Calculations with PBEsol in VASP 6.6.1 determine the strain along [001] under uniaxial stress at which the transverse strain of LiTiWO5 (Amm2) comes to 0.214 %, within 0.040 %. Runs are available only at -1.5, -0.75, +0.75 and +1.5 %.

The run at −1.5 % comes first and gives 0.424 %. So far the value was too high. The next setting, +0.75 %, lies on the side indicated by the fact that a crystal that is stretched in one direction usually shrinks across it. Its result was −0.198 %. A linear estimate points to roughly −0.74 %, so the next run is at the nearest setting, −0.75 %. It gives 0.224 %. This is within the tolerance. The search ends after three runs.